The search covers 16 crystals that contain arsenic. The goal is a density of 4.06 g/cm³, within 0.20 g/cm³. Each candidate is calculated in turn with PET-OMat-S in UPET.

The mean atomic mass of each candidate is listed below. These values are already known.

```
candidate           mean atomic mass (u)
Mg2AsBr (R3m)                         51
Al4Sb2AsN (R3m)                       55
RbLaAs (Imm2)                        100
Al8GaInAs10 (Cm)                      57
Li4AsCl (R-3m)                        23
ZnGaAsS (R3m)                         61
Ca3Hg3As2P (P-6)                     100
InBiSbAs (R3m)                       130
BAs (NiAs type)                       43
Al4SbAs2P (R3m)                       51
Al2Ga3InAs4P2 (P1)                    62
GaAlAs2 (P4/mmm)                      62
Al2AsP (Pmn2_1)                       40
AlSbAs2 (P-4m2)                       75
Al2Ga2Bi3As (Fmm2)                   112
NiAs2 (Pa-3)                          70
```

In crystals that contain arsenic, mean atomic mass and density mostly rise together, according to earlier results. So a higher mean atomic mass points to a higher density. This guides the choice.

The search starts with Al2Ga3InAs4P2, whose density is 4.34 g/cm³. The result is above the target, so a crystal with a lower mean atomic mass comes next. This is Al8GaInAs10, with 57 u. Its result is 3.96 g/cm³. With 3.96 g/cm³, Al8GaInAs10 meets the target of 4.06 g/cm³.